## Density of Ir (fcc) as a function of pressure

At what pressure does the density of Ir (fcc) reach 22.68 g/cm³, within 0.05 g/cm³? Calculations with MEAM in LAMMPS 22 Jul 2025 are used to answer this. The available settings are limited to 0, 4, 8 and 12 GPa.

A first calculation at 0 GPa gives 22.55 g/cm³. The value so far is too low. Since pressure raises the density, the next setting is 8 GPa, which gives 23.01 g/cm³. A straight line through the last two runs reaches the target at about 2.3 GPa. The nearest available setting is 4 GPa, which gives 22.79 g/cm³. Since 22.68 g/cm³ falls between the results for the neighbouring settings 0 GPa and 4 GPa, and neither result is within the tolerance, no setting is accepted. The closest is 4 GPa, with 22.79 g/cm³. A straight line through both results meets the target at about 2.2 GPa.